Target: a density of 6.027 g/cm³ (tolerance 0.080 g/cm³) for CuI (zinc blende), adjusted through the share of I replaced by Cl. Method: PBEsol, VASP. Within this data set, the setting takes the values 0, 25, 50, 75 and 100 % only.

A first run was made at 25 %. It gives 5.733 g/cm³. Since the result falls short of the target and one run does not indicate the direction, a second calculation was made at 50 %. It yields 5.392 g/cm³. A straight line through the last two runs reaches the target at about 3 %. The nearest available setting is 0 %, which gives 6.027 g/cm³. This meets the target within the tolerance, so the search terminates.